**Selecting among crystals of three elements by their minimum optical phonon frequency**

Using PET-OMat-S in UPET, we went through 14 crystals of three elements one candidate at a time, looking for one with a minimum optical phonon frequency of 34.9 cm⁻¹, within 8.0 cm⁻¹. We start from the bulk modulus values of the candidates, which earlier calculations have already provided.

| candidate | bulk modulus (GPa) |
|---|---|
| B4PN3 (P-43m) | 281.0 |
| CoCuGe2 (Pmn2_1) | 121.0 |
| CoPd3B4 (Pm) | 206.8 |
| Cu2AgSn (Amm2) | 93.0 |
| Ga5InAs6 (P3m1) | 56.2 |
| Ba3Te2Se (P-6m2) | 29.5 |
| Si5Ge6Sn (Pmm2) | 66.5 |
| FeCo4Ni4 (I4/mmm) | 181.8 |
| NaTiAs (P4/nmm) | 40.8 |
| TaMoN (P3m1) | 247.0 |
| MnCoB4 (Pmm2) | 275.9 |
| CoPtSi (half-Heusler) | 193.2 |
| CrMoSi2 (P2_1) | 185.1 |
| Ru4Si3Ge (R3) | 187.4 |

For crystals of three elements, earlier results indicate that the minimum optical phonon frequency is mostly higher where the bulk modulus is higher. We rely on this when choosing candidates. For NaTiAs, the first candidate, we obtain 117.6 cm⁻¹. The result exceeds the target, which points to a lower bulk modulus. We therefore take Ba3Te2Se (29.5 GPa) and obtain 38.7 cm⁻¹. The result falls within the tolerance, so this is the crystal the search was after.